Goal: among 12 sheets that contain selenium, one with a minimum direct gap of 1.481 eV, within 0.050 eV. I run rev-vdW-DF2 in VASP on the candidates one after the other.

From earlier calculations I already have the mean nearest-neighbour distance of each candidate:

```
candidate,form,mean nearest-neighbour distance (Å)
Bi2Te2Se,3 layers,3.0417
PbSe,2 layers,2.8312
BiSbSe3,"parallel, Se over a deeper Se",2.8794
HfSe2,single layer,2.6741
AlSe,5 layers,2.4737
Sb4Te4SeS,2 layers,2.9133
MoSe2,"turned 180°, Se over Se",2.5377
Ge4SeS3,single layer,2.4542
Ga2InSe3,single layer,2.5231
Sc2TeSe2,single layer,2.7382
Al8Te2Se3S3,2 layers,2.4428
Ge4Se3S,single layer,2.5078
```

From what I have seen before for sheets that contain selenium, the minimum direct gap tends to fall as the mean nearest-neighbour distance rises. I pick candidates on that basis.

Candidate 1 is Bi2Te2Se. Result: 0.258 eV. To bring the value up I chose MoSe2, whose mean nearest-neighbour distance of 2.5377 Å is smaller. Its result is 1.512 eV. Close enough to 1.481 eV. This is the one.